Aim: find the strain along [001] under uniaxial stress at which ThGa4Co (Cmcm) has a density of 9.04 g/cm³, within 0.01 g/cm³. The runs use r2SCAN+SOC in the unnamed plane-wave code. Only -4.5, -3, -1.5 and 0 % are on offer as run settings.

A first calculation at 0 % comes out at 8.95 g/cm³. -1.5 % was chosen next because stretching a crystal usually lowers its density and the last value was too low. It comes out at 8.99 g/cm³.

Drawing a straight line through the last two points puts the target near -3.4 %. We run the nearest available setting, -3 %, and get 9.04 g/cm³. This meets the target of 9.04 g/cm³ to within the tolerance, and the search ends.

Summary of the runs, in chronological order:

| strain (%) | density (g/cm³) |
|---|---|
| 0 | 8.95 |
| -1.5 | 8.99 |
| -3 | 9.04 |